The task: find the strain along [100] under uniaxial stress at which YScTi2O7 (C2) has a uniaxial stress of 2.558 GPa, within 0.300 GPa. We use PBEsol in VASP 6.6.1 for each run. Pick from -2, -1, +1 and +2 %. Those are the only settings we can run.

At +1 %, the first run gives 1.300 GPa.
The last value was too low. Since more stretching needs more tensile stress, the right move is toward +2 %. The result there is 2.504 GPa.
This is close enough to the target of 2.558 GPa, and we stop after two runs.